# Searching crystals that contain oxygen for a target density

Which of 12 crystals that contain oxygen has a density of 6.6 g/cm³, within 0.2 g/cm³? The density is calculated for one candidate at a time with AM05 in VASP 6.6.1. The mean atomic mass of each candidate is already known and is listed below.

\begin{tabular}{lrr}
\hline
candidate & structure & mean atomic mass (u) \\
\hline
MgO2 & Pa-3 & 19 \\
Sr2ZrTiO6 & P4mm & 41 \\
CdSeO3 & Pnma & 48 \\
IrRuW2O8 & Cmm2 & 66 \\
LaTaO4 & I-4m2 & 64 \\
AlInB2O6 & R-3 & 26 \\
ZrSiGe2O8 & Cmmm & 33 \\
Ga2SiGeO7 & Cm & 32 \\
TiGe2SnO6 & P4/mmm & 41 \\
CuO & wurtzite & 40 \\
Sr2TiSnO6 & P4/mmm & 44 \\
ZrHf3O8 & P-42m & 63 \\
\hline
\end{tabular}

Previous results for crystals that contain oxygen point to a common trend, in which candidates with a higher mean atomic mass mostly have a higher density. This trend is used to pick the next candidate.

For the first candidate, Sr2ZrTiO6, the calculation gives 5.2 g/cm³.

The last result falls short of the target, so CdSeO3 is calculated next, with a higher mean atomic mass of 48 u. It gives 6.7 g/cm³.

That meets the target of 6.6 g/cm³ within the tolerance, and the search stops after two runs.